## Finding the biaxial strain in the (010) plane that gives WMoSe4 (Pmmn) the wanted mean nearest-neighbour distance

At what biaxial strain in the (010) plane does the mean nearest-neighbour distance of WMoSe4 (Pmmn) come to 2.5268 Å, within 0.0004 Å? This is settled by calculations with UPET 0.3.1 using PET-OMat-S+D3(BJ). Because runs can be performed only at -0.5, 0, +0.5 and +1 %, the discussion that follows is confined to these settings.

Starting at +0.5 %, one obtains 2.5326 Å. The result so far was too high, and since stretching a crystal usually moves its atoms apart, the next run used -0.5 %, which gave 2.5271 Å. This lies within the tolerance, and the search ended there.